Among 9 films with (110) faces that contain oxygen, we look for an ionisation energy of 7.613 eV within 0.090 eV, calculating one candidate after another with LDA in Quantum ESPRESSO 7.5. Known values of the band gap, from earlier calculations, are as follows:

| candidate | crystal structure | film | band gap (eV) |
|---|---|---|---|
| Si4SO7(110) | – | 12 Å, S at the surface | 2.96 |
| MgV2O6(110) | C2/m | 12.7 Å | 2.53 |
| Mg3Cd2O5(110) | – | 8 Å, Cd at the surface | 0.89 |
| NbBO4(110) | I4_1/amd | 6.5 Å | 2.80 |
| Ta2O5(110) | Cmmm | 11.0 Å | 2.40 |
| SiO2(110) | rutile | 8.8 Å | 3.65 |
| MgCd3O4(110) | – | 14 Å, Mg at the surface | 0.36 |
| Cu3AgO2(110) | Cmce | 8.7 Å | 0.26 |
| In2Si2O7(110) | C2/m | 15.4 Å | 2.50 |

In earlier results for films with (110) faces that contain oxygen, the band gap and the ionisation energy mostly rose together, with a larger band gap matching a higher ionisation energy. This informs which candidate comes next.

First, Mg3Cd2O5(110): the result is 5.660 eV. Since the value is below the target, we turn to NbBO4(110), with a larger band gap of 2.80 eV. It returns 8.149 eV. A linear estimate from the last two results gives a band gap of about 2.39 eV. The closest remaining candidate is Ta2O5(110), at 2.40 eV, which yields 6.815 eV. A straight line through the last two results puts the target at a band gap of about 2.64 eV. Of the remaining candidates, MgV2O6(110) comes nearest (2.53 eV), and it gives 7.611 eV. That meets the target of 7.613 eV within the tolerance. The search ends here, after four runs.